Finding the biaxial strain in the (0001) plane at which BaMo6S8 (R-3) reaches a target volume per atom

Calculations with MACE-MPA-0 in MACE 0.3.16 are used to determine the biaxial strain in the (0001) plane at which the volume per atom of BaMo6S8 (R-3) equals 19.817 Å³, within a tolerance of 0.020 Å³. Calculations can be carried out only at the following settings: -1.5, -1, -0.5 and 0 %.

We begin at 0 % and obtain 19.992 Å³.

The value obtained so far is too high. Since stretching a crystal usually gives it more volume, the next run uses −0.5 %, which gives 19.828 Å³. This agrees with the target of 19.817 Å³ within the tolerance, which concludes the search after two runs.